Here the aim was a basal-plane Drude plasma energy of 3.8 eV, within 0.2 eV, among 16 crystals of four elements. Each candidate was calculated in turn at the PBEsol level in the unnamed plane-wave code.

Below, the candidates are listed together with their Fermi velocity, taken from earlier calculations.

\begin{tabular}{lrr}
\hline
candidate & structure & mean Fermi velocity (×10⁵ m/s) \\
\hline
VWCN & P3m1 & 2.88 \\
CuPtIrRu & P3m1 & 4.14 \\
TiAlNiAg & P4mm & 3.56 \\
CuAgIrRu & P3m1 & 4.73 \\
TiCuRhW & P4mm & 2.71 \\
NbVCO & P3m1 & 3.06 \\
TiNbAlW & P4mm & 2.76 \\
TiCuRuW & P4mm & 3.70 \\
TaAlNiCu & P4mm & 4.53 \\
WMoSiB & P3m1 & 3.63 \\
TaNbCN & R3m & 7.75 \\
TiAlAgRu & I-4m2 & 3.44 \\
AlWMoC & P3m1 & 3.47 \\
ZrNbCN & R3m & 6.77 \\
NbAlRhMo & P4mm & 2.84 \\
NbCuRhRu & P4mm & 4.10 \\
\hline
\end{tabular}

Guided by earlier results for crystals of four elements, candidates were chosen on the basis that a higher Fermi velocity mostly goes with a higher basal-plane Drude plasma energy among them.

Starting with VWCN, we obtain a basal-plane Drude plasma energy of 2.2 eV.

With the value below the target, we turned to CuPtIrRu, whose Fermi velocity is higher at 4.14 ×10⁵ m/s, giving 6.9 eV.

From the last two results, a straight line meets the target at a Fermi velocity of roughly 3.31 ×10⁵ m/s. Among those left, TiAlAgRu is nearest with 3.44 ×10⁵ m/s, and its result is 4.5 eV.

Following the linear estimate of about 3.24 ×10⁵ m/s for the Fermi velocity, the next candidate was NbVCO (3.06 ×10⁵ m/s), which yields 3.8 eV.

The search among crystals stopped here, with the sought crystal identified after four runs.